I want to know at which pressure the minimum optical phonon frequency of KNaAl2Ge2 (P4mm) comes to 100.66 cm⁻¹, within 0.80 cm⁻¹. To find out, I run PET-OMAD-S calculations in UPET 0.3.1. For this question, I am limited to 0, 2, 4, 6 and 8 GPa.

A run at 0 GPa comes first, and it yields 86.54 cm⁻¹.

At the extreme setting I started from, the result was too low. With just one direction left open, 2 GPa is next, and it gives 91.82 cm⁻¹.

From the last two runs, a straight line suggests about 5.3 GPa. I take 6 GPa, the nearest available setting, which gives 100.52 cm⁻¹.

This is within the tolerance, so the search ends here.